A search over crystals of space group P4/mmm that contain rhodium for a given density

The task is to pick out, from 13 crystals of space group P4/mmm that contain rhodium, a crystal whose density is 10.36 g/cm³ within 0.30 g/cm³. Each candidate is calculated in turn with PBE, using VASP. Here are the candidates with their mean atomic masses, which are known in advance:

| candidate | mean atomic mass (u) |
|---|---|
| MgRh2H2 | 46.43 |
| KNa2Rh | 47.00 |
| SrRhN2 | 54.64 |
| TaRhN2 | 77.97 |
| DyRhN2 | 73.36 |
| TiRh | 75.39 |
| RhRu2 | 101.68 |
| Rh2Ru | 102.30 |
| Rh | 102.91 |
| Ta2Rh | 154.94 |
| La2In8Rh | 118.12 |
| RhO | 59.45 |
| Ta3RhN4 | 87.72 |

In earlier results for crystals of space group P4/mmm that contain rhodium, the ones with a higher mean atomic mass were mostly also the ones with a higher density, and that guided the order of the search.

Starting with SrRhN2, the result was 6.17 g/cm³. The result lies below the target. The next candidate was RhRu2, with a higher mean atomic mass of 101.68 u, and it gave 11.42 g/cm³. A straight line through the last two results puts the target at a mean atomic mass of about 92.18 u. Of the candidates left, Ta3RhN4 comes nearest, at 87.72 u, and it gave 12.96 g/cm³. With Ta3RhN4, the result went the wrong way, which shows that the mean atomic mass doesn't decide everything. I continued the search. Since the result is above the target, I moved to a lower mean atomic mass and took RhO (59.45 u), which gave 9.39 g/cm³. From the two latest results, a straight line suggests a mean atomic mass of roughly 67.13 u. Among the remaining candidates, DyRhN2 is closest with 73.36 u. Its result was 10.53 g/cm³. Since that is close enough to 10.36 g/cm³, this crystal is the one the search was meant to find, and the search ends after five runs.